**The biaxial strain in the (0001) plane at which Zr4CN3 (R-3m) reaches a chosen strain normal to the plane**

At which biaxial strain in the (0001) plane does the strain normal to the plane of Zr4CN3 (R-3m) reach -0.8 %, within 0.2 %? Calculations with PET-OMat-S in UPET answer this. Keep in mind that the crystal can be computed at -2.4, -1.2, +1.2 and +2.4 % only.

A first run is made at +2.4 %, and it gives -1.8 %.

The value so far is too low. Since a crystal that is stretched in a plane usually gets thinner across it, the next setting to try is -1.2 %, which gives 1.0 %.

The linear estimate from the last two runs is about +1.1 %. The closest setting we can use is +1.2 %, and there the result is -0.9 %.

The search is therefore complete after three runs, with the result within the tolerance.